The ionisation energy of films with (11-20) faces and a search for a target value

Which of 11 films with (11-20) faces has an ionisation energy of 4.9 eV, within 0.1 eV? We calculate the ionisation energy with PBE in GPAW, one candidate at a time. The table below lists the band gap for every candidate, taken from earlier calculations.

| candidate | crystal structure | film | band gap (eV) |
|---|---|---|---|
| Mg2PBr(11-20) | R3m | 12.7 Å | 1.010 |
| LiAlS2(11-20) | R3m | 5.7 Å | 2.050 |
| BaAg2S2(11-20) | P-3m1 | 4.4 Å | 1.249 |
| Ge3C(11-20) | P3m1 | 7.3 Å | 0.199 |
| Mg2ZnCdO4(11-20) | P3m1 | 6.7 Å | 1.732 |
| BaCd2BiSb(11-20) | P3m1 | 7.4 Å | 0.262 |
| ZnSiP2(11-20) | P3m1 | 9.5 Å | 0.166 |
| LaTiTaO6(11-20) | P312 | 7.9 Å | 2.745 |
| GeSnSe2(11-20) | R3m | 8.2 Å | 0.868 |
| CsKBr2(11-20) | R-3m | 9.9 Å | 3.794 |
| MnZnTeO(11-20) | P3m1 | 3.9 Å | 0.884 |

To choose, we use what earlier results show for films with (11-20) faces. Those with a larger band gap mostly have a higher ionisation energy as well. We start with Mg2PBr(11-20). The result is 5.1 eV. That is too high. So next we pick a crystal with a smaller band gap: GeSnSe2(11-20), at 0.868 eV. It gives 4.8 eV. That is close enough to 4.9 eV. This crystal is the one we wanted.